Using UPET with PET-MAD-S 1.6, the bulk modulus is calculated for candidates from 13 crystals that contain copper, one at a time, until one reaches 118 GPa within 3 GPa. Earlier calculations give the following values of formation energy for the candidates.

| candidate | structure | formation energy (eV/atom) |
|---|---|---|
| NaYCu5Ir5 | Cmm2 | -0.0519 |
| InCuPdBi | P3m1 | -0.1704 |
| Cu5Ag3 | I4/mmm | 0.1215 |
| InCuSn2P4 | I-4 | -0.1844 |
| Al2CuAg | P3m1 | 0.0031 |
| Cd2Cu4Si2Te7Se | P1 | -0.1843 |
| Al2CuRh | P3m1 | -0.2298 |
| CuAg5Sb2 | Pm | 0.0962 |
| AlCuTe2 | R-3m | -0.2020 |
| Y2TlCuS4 | Cmcm | -1.7306 |
| ZnCu6 | R-3m | -0.0202 |
| Cu12SiGeSn2 | Fmm2 | 0.0143 |
| Al2CuAgSe4 | Pc | -0.7372 |

In earlier work on crystals that contain copper, those with a higher formation energy were mostly found to have a higher bulk modulus. Candidates are picked with this in mind. The first candidate is Y2TlCuS4, whose bulk modulus comes out at 57 GPa. The value falls short of the target, so the next candidate should have a higher formation energy. Al2CuAgSe4, at -0.7372 eV/atom, gives 60 GPa. Since the result is below the target, Cu5Ag3 is chosen next for its higher formation energy of 0.1215 eV/atom. Its result is 116 GPa. This crystal is therefore the one being looked for.